Selection from crystals that contain lithium by transverse speed of sound

Among 13 crystals that contain lithium, one with a transverse speed of sound of 1.60 km/s within 0.05 km/s is searched for. Each candidate is calculated in turn with PET-OMAD-S using UPET. Earlier calculations give the following values of volume per atom for the candidates.

| candidate | volume per atom (Å³) |
|---|---|
| Li2YSbSe4 (P2/m) | 22.353 |
| LiGaSeS (Cm) | 21.215 |
| NaLi2Y3S6 (C2/m) | 20.503 |
| LiScPd2 (P4/mmm) | 15.153 |
| LiGa3 (Cu3Au type) | 15.863 |
| Li13Ge5 (P-3m1) | 14.632 |
| Li2MgZnAs2 (P-4m2) | 18.176 |
| Li2Al2TeSe3 (C2) | 24.401 |
| NaLi7Se4 (P-43m) | 18.699 |
| KLi3I4 (Pm-3m) | 31.319 |
| LiMgSb (half-Heusler) | 23.886 |
| LiSnSb (Cmc2_1) | 24.321 |
| Li6ZnS4 (P6_3mc) | 15.783 |

For crystals that contain lithium, earlier calculations indicate that the transverse speed of sound is mostly lower where the volume per atom is larger. Candidates are selected with this in mind. A transverse speed of sound of 3.00 km/s is obtained for Li13Ge5, the first candidate. This is too high, so a crystal with a larger volume per atom is taken next: Li2Al2TeSe3, with 24.401 Å³. It gives 2.05 km/s. The result is too high. KLi3I4, whose volume per atom is larger at 31.319 Å³, follows and gives 1.63 km/s. The search among the crystals ends here, since this one fulfils the condition.